The task is to find the biaxial strain in the (0001) plane that brings the density of WMoSeS3 (P3m1) to 6.803 g/cm³, within 0.020 g/cm³. Calculations with PET-OMat-S+D3(BJ) in UPET answer it. We restrict the search to -1.6, -0.8, 0, +0.8 and +1.6 %, since the setup allows runs at these settings only.

The first result is 6.873 g/cm³, at +0.8 %.
The current value is too high, and stretching a crystal usually lowers its density. The next run therefore uses +1.6 % and returns 6.791 g/cm³.
This lies within the tolerance, and the search closes after two runs.
We interpolate between the runs and find that 6.803 g/cm³ exactly corresponds to about +1.483 %.